**Selection of a crystal with a chosen band gap from crystals that contain selenium**

The goal is a crystal with a band gap of 0.21 eV, within 0.03 eV, from among 12 crystals that contain selenium. Each candidate is computed separately using G0W0@PBE in VASP. All structures had been relaxed with PBE+D3(BJ) before these calculations. The table gives the known mean atomic mass for every candidate.

```json
[
  {"candidate": "Sb2Te2Se", "structure": "R3m", "mean atomic mass (u)": 116},
  {"candidate": "Ga4Se3S", "structure": "Pm", "mean atomic mass (u)": 68},
  {"candidate": "ScAsTe2Se", "structure": "R3m", "mean atomic mass (u)": 91},
  {"candidate": "W3MoSe4S4", "structure": "Pm", "mean atomic mass (u)": 91},
  {"candidate": "In2SeS", "structure": "P2_1/m", "mean atomic mass (u)": 85},
  {"candidate": "Mo2SeS3", "structure": "Pmm2", "mean atomic mass (u)": 61},
  {"candidate": "Al2Ga2Te2SeS", "structure": "P3m1", "mean atomic mass (u)": 70},
  {"candidate": "InBiTeSe2", "structure": "R3m", "mean atomic mass (u)": 122},
  {"candidate": "GeSnSe2S2", "structure": "P3m1", "mean atomic mass (u)": 69},
  {"candidate": "WMoSe3S", "structure": "Pmn2_1", "mean atomic mass (u)": 91},
  {"candidate": "HfPtSe2S2", "structure": "P-3m1", "mean atomic mass (u)": 99},
  {"candidate": "TiPtSe2S2", "structure": "Pm", "mean atomic mass (u)": 78}
]
```

Previous results for crystals that contain selenium relate the two properties. Those with a higher mean atomic mass mostly have a smaller band gap, and this directs the choice.

Starting with GeSnSe2S2, the result is 0.66 eV.

The value lies above the target. Next comes ScAsTe2Se, which has a higher mean atomic mass, namely 91 u, and gives 0.46 eV.

By a linear estimate from the last two results, the target corresponds to a mean atomic mass near 118 u. Sb2Te2Se, with 116 u, is the closest remaining candidate and gives 0.22 eV.

This crystal is the one sought, and the search ends.